The band gap of LuScSi2O7 (C2) depends on the biaxial strain in the (100) plane. We look for the setting that gives 5.184 eV, within 0.020 eV. Each run uses r2SCAN in the unnamed plane-wave code. Our data set gives results at 0, +1.2, +2.4 and +3.6 % only.

Run one uses 0 % and yields 5.273 eV. The first run used a setting at one end of the range and gave a value that is too high. Only settings on one side remain. The next run therefore uses +2.4 %, which gives 5.067 eV. We draw a straight line through the last two results. It hits the target near +1.0 %. We run at +1.2 %, the closest setting, and get 5.181 eV. This meets the target. At +1.2 % the value is 5.181 eV, close enough to 5.184 eV. The search takes three runs.